A step-by-step search among crystals of space group R3m for a target minimum direct gap

The target is a minimum direct gap of 3.696 eV, with a tolerance of 0.100 eV. There are 12 crystals of space group R3m to choose from. We calculate them one at a time, with HSE06 in VASP 6.6.1. Before these calculations, the structures were relaxed. The method used for that step was PBEsol. The mean atomic mass does not need to be calculated. The table below gives it for every candidate.

```
candidate,mean atomic mass (u)
Cd5Se4S,91
GeSnSeS,76
MgZn4Se2S3,54
Cd2SeS,84
MgGaInO4,39
BiP,120
MgSnSeS,64
Li3SbTe3S,70
CdPbTeS,120
ScGaO3,33
LiAuI2,114
Mg2SeS,40
```

The mean atomic mass is a good guide here. For crystals of space group R3m, earlier results show that a higher mean atomic mass mostly means a smaller minimum direct gap. We choose candidates with this in mind.

Let us begin with GeSnSeS. Its minimum direct gap is 0.355 eV.

The value lies below the target. The next candidate should have a lower mean atomic mass. MgGaInO4 has 39 u, and it gives 3.873 eV.

A straight line through the last two results puts the target at a mean atomic mass of about 41 u. Of the remaining candidates, Mg2SeS comes nearest (40 u), and it gives 3.748 eV.

Here we have found the crystal we were looking for. No more candidates need checking.